This search looks for the strain along [001] under uniaxial stress that gives TiTaO4 (Cmmm) a maximum atomic spin moment of 0.204 μB, allowing 0.020 μB. All runs are done in SIESTA with PBEsol. Runs are possible only at the following settings: -1.2, 0, +1.2 and +2.4 %.

At +1.2 %, the first calculation yields 0.334 μB. This is above the target. One run does not show which direction lowers the value, so a second run is made at -1.2 %. It gives 0.001 μB.

The last two runs define a straight line that meets the target at about +0.3 %. At 0 %, the nearest setting available, the result is 0.206 μB. This is within the tolerance of the target, and the search stops after three runs.